Determination of the share of Al replaced by Ga that yields a prescribed volume per atom in AlP (zinc blende)

At which share of Al replaced by Ga does the volume per atom of AlP (zinc blende) come to 20.073 Å³, within 0.020 Å³? This is determined below with PBEsol in VASP. The settings considered here are restricted to 0, 25, 50, 75 and 100 %.

A first calculation at 25 % gives 20.386 Å³.

The result exceeds the target. A second run, at 50 %, is needed to establish the direction, and it gives 20.290 Å³.

The last step went in the right direction but not far enough, so 75 % is tried next. It gives 20.187 Å³.

Although the value moved toward the target, it did not reach it, and the search is continued at 100 %, which gives 20.077 Å³.

The result is therefore sufficiently close to the target of 20.073 Å³, and no further runs were needed.

For reference, the runs discussed above are collected in the table below in the sequence in which they were carried out.

```
share replaced (%)  volume per atom (Å³)
25                                20.386
50                                20.290
75                                20.187
100                               20.077
```